The density of states near the Fermi level of HfPtTe2Se2 (P2/m) was calculated with the unnamed plane-wave code at the r2SCAN+D3(BJ) level for several values of the pressure, until a value of 0.230 states/eV per atom was reached within 0.004 states/eV per atom. The available settings are restricted to 0, 1, 2 and 4 GPa.

A value of 0.143 states/eV per atom resulted from the initial run at 0 GPa. The first run was performed at an end of the range of settings and fell short of the target. The remaining candidates therefore lay on one side only, and the calculation was repeated with 1 GPa, giving 0.173 states/eV per atom. A linear estimate from the previous two runs suggests 2.9 GPa. Accordingly, 2 GPa was chosen as the nearest available setting, yielding 0.196 states/eV per atom. A straight line through the last two runs reaches the target at about 3.5 GPa. The nearest available setting, 4 GPa, gave 0.231 states/eV per atom. This is within the tolerance, and the search was therefore ended.